At which pressure does CrPC (R-3m) attain a lattice parameter a of 2.625 Å, within 0.001 Å? The question was addressed by a series of rev-vdW-DF2 calculations in VASP. Only the settings 0, 1, 2 and 3 GPa can be used for the runs.

The search was started at 0 GPa, where a value of 2.633 Å was obtained.

It is known that pressure usually shortens the lattice parameters. Because the current value is too high, 2 GPa was chosen next, and it yielded 2.625 Å. With this result inside the tolerance, the search was concluded after two runs.